**Screening crystals that contain hafnium for a target formation energy**

Among 11 crystals that contain hafnium, one with a formation energy of -3.242 eV/atom (tolerance 0.100 eV/atom) is sought. Candidates are calculated one after the other with r2SCAN in VASP. The table below gives the mean nearest-neighbour distance of the candidates, as obtained in earlier calculations.

| candidate | structure | mean nearest-neighbour distance (Å) |
|---|---|---|
| ZrHf4N5 | I4/mmm | 2.2512 |
| ZrHfSN2 | Cm | 2.2170 |
| HfSnCO | R3m | 2.2218 |
| HfNb5B4 | P4/m | 2.2244 |
| Sc2HfGeO7 | Cm | 1.8762 |
| Zr2Hf2TaNbN6 | Amm2 | 2.2045 |
| Sr3ZrHfTiO9 | Amm2 | 2.1345 |
| Sc3Hf | P-6m2 | 3.1691 |
| HfRuSi | P-62m | 2.5580 |
| Hf2Ti6C5 | R-3m | 2.1388 |
| HfMoSi4 | Cmme | 2.6081 |

In earlier results for crystals that contain hafnium, crystals with a larger mean nearest-neighbour distance were mostly found to have a higher formation energy. This is taken into account when selecting the next candidate. Starting with HfSnCO, we obtain a formation energy of -1.293 eV/atom. This is too high, so a crystal with a smaller mean nearest-neighbour distance is next: Sc2HfGeO7, whose mean nearest-neighbour distance is 1.8762 Å. It gives -3.278 eV/atom. Since this is within the tolerance of the target, no further crystals need to be examined.